Tuning the effective hole mass of WMoSe2S2 (Pm) by biaxial strain in the (001) plane

At which biaxial strain in the (001) plane does the effective hole mass of WMoSe2S2 (Pm) come to 0.861 mₑ, within 0.010 mₑ? Calculations with LDA in PySCF answer this. The crystal structures were relaxed with r2SCAN+D3(BJ) before these calculations. Runs are available only at the following settings: -3, -1.5, 0, +1.5 and +3 %.

Starting at 0 %, the calculation gives 0.779 mₑ. The result falls short of the target. A second run at −1.5 % is needed to see which way to go, and it gives 0.858 mₑ. This result is close enough to the target of 0.861 mₑ, and the search stops after two runs.